## Finding a specified Young's modulus among crystals of space group Cm that contain oxygen

This protocol describes a search through 14 crystals of space group Cm that contain oxygen for a Young's modulus of 44.26 GPa, within 5.00 GPa. The candidates are calculated one by one with MACE at the MACE-MPA-0 level.

We begin from values obtained in earlier calculations. The formation energy of each candidate is shown below.

| candidate | formation energy (eV/atom) |
|---|---|
| La4TeS3O4 | -2.69 |
| MgZn3Cd2O6 | -1.61 |
| Mg2Zn5CdO8 | -1.81 |
| Y2TaSbO8 | -2.91 |
| SnPbBiSbCl2O4 | -1.43 |
| Al2SiGeO7 | -2.71 |
| Cs2Na2Sb2O5 | -1.59 |
| MgZnSn2O6 | -1.92 |
| AlGaCd3SnO8 | -1.77 |
| Sc2GaInO6 | -2.69 |
| Mg3Zn2CuO6 | -1.99 |
| Y2SiGeO7 | -3.08 |
| Zn4CdO5 | -1.47 |
| Zn6Al3GaO12 | -2.09 |

To guide the choice, we rely on a trend seen in earlier results for crystals of space group Cm that contain oxygen: where the formation energy is higher, the Young's modulus is mostly lower. We start with AlGaCd3SnO8 and obtain a Young's modulus of 103.87 GPa. The value exceeds the target. A candidate with a higher formation energy is SnPbBiSbCl2O4 (-1.43 eV/atom), and its result is 44.18 GPa. SnPbBiSbCl2O4 meets the target of 44.26 GPa with 44.18 GPa. The search took two runs.